## Tuning the maximum zone-centre phonon frequency without LO shift of Ni3Ge (Cu3Au type) by biaxial strain in the (111) plane

Which biaxial strain in the (111) plane gives Ni3Ge (Cu3Au type) a maximum zone-centre phonon frequency without LO shift of 239 cm⁻¹, within 4 cm⁻¹? This is determined with CHGNet 0.3.0 in the chgnet package. The settings open to calculation are -4.5, -3, -1.5 and 0 %, and no others.

First run at 0 %: 199 cm⁻¹.

The result of the first run, made at an end of the range, is too low. Only settings on one side are left, and −1.5 % comes next, giving 210 cm⁻¹.

The last two runs, joined by a straight line, put the target at about −5.5 %. The run at −4.5 %, nearest available, gives 288 cm⁻¹.

Taking the last two runs as a straight line, the target falls at about −2.6 %. The closest setting available, −3 %, yields 242 cm⁻¹.

The result is within the tolerance, and the search stops.